### Picking a crystal from crystals of three elements by its band gap

Calculations with PBE+D3(BJ) in Quantum ESPRESSO 7.5, one candidate at a time, are used to find which of 13 crystals of three elements has a band gap of 1.2 eV, allowing 0.1 eV.

Earlier calculations already provide the formation energy of each candidate, listed in the table below.

```
candidate	structure	formation energy (eV/atom)
InSbS3	C2/m	-0.44
AlPSe4	I222	-0.32
HgPbSe2	R3m	-0.15
GaBP2	R3m	-0.16
CuSbSe2	Immm	0.11
Mg2IBr3	P3m1	-1.64
Hg2BiBr	R3m	-0.10
HgPbO2	Pmma	-0.60
LiGaCl4	C2/m	-1.47
Be2PI	R3m	-0.27
SbSeBr	Pnma	-0.55
Ca2NF	P-3m1	-2.09
Cs2HgSe	Heusler	-0.80
```

Among crystals of three elements, the formation energy and the band gap tend to move in opposite directions in earlier results, so a higher formation energy points to a smaller band gap. This helps decide where to look.

For Mg2IBr3, the first crystal tried, the result is 3.0 eV. That is too high, so the next candidate should have a higher formation energy: InSbS3, with -0.44 eV/atom. It gives 1.0 eV. On a linear estimate from the last two results, the target lies at a formation energy near -0.56 eV/atom. SbSeBr, with -0.55 eV/atom, is the closest of the remaining crystals and gives 1.2 eV. The result sits close enough to the target to settle the matter, and the search ends with this crystal after three runs.